Pressure required for a given density of Al7NiPt2Ru4 (P4mm)

The target is a density of 9.356 g/cm³ ± 0.010 g/cm³ for Al7NiPt2Ru4 (P4mm). The pressure is varied, and each setting is evaluated with r2SCAN in VASP. Of all conceivable settings, runs are possible only at 0, 2, 4 and 6 GPa.

Starting at 6 GPa gave 9.525 g/cm³. As the result is too high and pressure raises the density, the search was moved accordingly. With 2 GPa, 9.360 g/cm³ was obtained. The required value of 9.356 g/cm³ is reproduced within the tolerance. No further settings were tried.